To find the strain along [100] under uniaxial stress for which the volume per atom of MgAg2GeSe4 (I-4) is 25.298 Å³ (within 0.004 Å³), I ran a series of PBEsol calculations in GPAW. Only -0.8, 0, +0.8 and +1.6 % can be used as settings.

The first run, at 0 %, gives 25.242 Å³. I found the value to be too low. As stretching a crystal usually gives it more volume, the next setting to try was +0.8 %, and it gave 25.271 Å³.

Drawing a straight line through the two most recent results puts the target at roughly +1.54 %. The nearest setting I can use is +1.6 %. It gives 25.297 Å³. The value is within the tolerance, so the search was complete after three runs.